# A target formation energy among crystals of space group Cmmm

Among 14 crystals of space group Cmmm, a crystal with a formation energy of −3.1039 eV/atom within 0.0900 eV/atom is sought. The formation energy is calculated for one candidate at a time, with PBE in SIESTA 5.4.2.

For every candidate, the mean atomic mass is available in advance, as listed here.

| candidate | mean atomic mass (u) |
|---|---|
| ZrNiH2 | 38.0 |
| ZrMoS4 | 52.6 |
| YScInN3 | 48.5 |
| GaIn7 | 109.2 |
| Lu2Co3Ru3B4 | 72.8 |
| Lu2Co5RuB4 | 65.7 |
| Ni3Ag | 71.0 |
| Ge3SnTe4 | 105.9 |
| LaNiHgSi | 106.6 |
| ZrTi3Se8 | 72.2 |
| Fe6Co5Ni | 57.4 |
| MgMnF4 | 25.9 |
| TiNbIr2O8 | 54.4 |
| TaV4RuO12 | 37.7 |

A trend is known from earlier results for crystals of space group Cmmm: a higher mean atomic mass mostly goes with a higher formation energy. It is applied here to guide the choice.

The formation energy of ZrNiH2, taken first, comes out as −0.3926 eV/atom. With the result too high, MgMnF4 is calculated next, as its mean atomic mass of 25.9 u is lower. The value obtained is −3.1640 eV/atom. This crystal is therefore the one sought, and the search ends after two runs.